# Searching over the pressure for a target band gap in InI (Cmcm)

Our question concerns InI (Cmcm): for which pressure is its band gap equal to 1.513 eV, within a tolerance of 0.030 eV? We answer it by calculation, using PySCF with PBE0. All structures had been relaxed beforehand, using PBEsol. The calculations can be carried out only at the following settings: 0, 1, 2, 3 and 4 GPa.

Our starting point is 0 GPa, which gives 1.923 eV. Since the first run sat at the edge of the available settings and its value was too high, the remaining settings all lie on one side. Of these, 1 GPa is tried next and gives 1.704 eV. A straight line through the last two results reaches the target at about 1.9 GPa. The nearest available setting is 2 GPa, which gives 1.528 eV. The result meets the target of 1.513 eV within the tolerance, and no further runs are needed.